The aim is to find the biaxial strain in the (0001) plane that brings the mean nearest-neighbour distance of InAlN2 (P3m1) to 1.954 Å within 0.001 Å. We calculate this with PBEsol in VASP 6.6.1. We compute this quantity only at -0.8, 0, +0.8 and +1.6 %.

We start at +1.6 % and obtain 1.964 Å.

So far the value is too high. The known trend that stretching a crystal usually moves its atoms apart points toward 0 %, and the run there produces 1.953 Å. This result lies within the tolerance, and the search ends.